# Search for a chosen density of states near the Fermi level among crystals that contain lanthanum

A density of states near the Fermi level of 1.20 states/eV per atom, within 0.03 states/eV per atom, is sought among 13 crystals that contain lanthanum. Candidates are calculated one after another with PBE in SIESTA. Earlier calculations give the mean nearest-neighbour distance of each candidate. The table below lists them.

```
candidate    structure  mean nearest-neighbour distance (Å)
La6ZnInC2       P4/mmm                                2.830
La6ZnSnC2       P4/mmm                                2.822
LiLaSi3           I4mm                                2.640
LaNiBN          P4/nmm                                1.904
LaCu2           P6/mmm                                2.716
La3GaBr3         Pm-3m                                3.079
LaAl3Pd2        P6/mmm                                2.762
Ba3La2Bi3        P-4m2                                3.508
NaLaIrO4          I4mm                                2.093
La2AuSi3Ge3       Amm2                                2.624
CaLa            P4/mmm                                3.700
La2Be3Sb4        P-6m2                                2.594
LaFe3Sn2        P6/mmm                                2.781
```

Among crystals that contain lanthanum, a larger mean nearest-neighbour distance mostly goes with a higher density of states near the Fermi level, according to earlier results. The search made use of this.

1. The search starts with La2Be3Sb4. The result is 0.31 states/eV per atom.
2. This is too low. A crystal with a larger mean nearest-neighbour distance is next. This is CaLa, with a mean nearest-neighbour distance of 3.700 Å. It gives 1.58 states/eV per atom.
3. A straight line through the two latest results points to a mean nearest-neighbour distance near 3.369 Å. Ba3La2Bi3 has a mean nearest-neighbour distance of 3.508 Å, the closest among those left. The result is 1.18 states/eV per atom.

This crystal is therefore the one sought.